# Mean nearest-neighbour distance of Zn4CdTe5 (I-4m2) as a function of pressure, and where it meets the target

For Zn4CdTe5 (I-4m2), the aim is to find the pressure at which the mean nearest-neighbour distance becomes 2.589 Å, within 0.004 Å. This was done with PBEsol, using VASP. Keep in mind that we can run it at 0, 2, 4 and 6 GPa, and at no other setting.

The first run was at 6 GPa, with a result of 2.564 Å. The value so far is too low. Since pressure usually brings the atoms closer together, the next setting belongs on the side that corrects this, so I tried 4 GPa, which gives 2.588 Å. That meets the target within the tolerance, so there was no need to go further. In all, the search used two runs.